## Search over biaxial strain in the (0001) plane for a set volume per atom of SiGe2C (P3m1)

The question is which biaxial strain in the (0001) plane brings the volume per atom of SiGe2C (P3m1) to 16.95 Å³, within 0.06 Å³. Calculations with PBE in VASP answer it. Runs are possible only at -1.5, 0, +1.5 and +3 %.

Starting at +3 % yields 17.80 Å³. So far the result is too high. Since stretching a crystal usually gives it more volume, the next setting is 0 %. It gave 16.92 Å³. The result lies within the tolerance. No further runs are needed.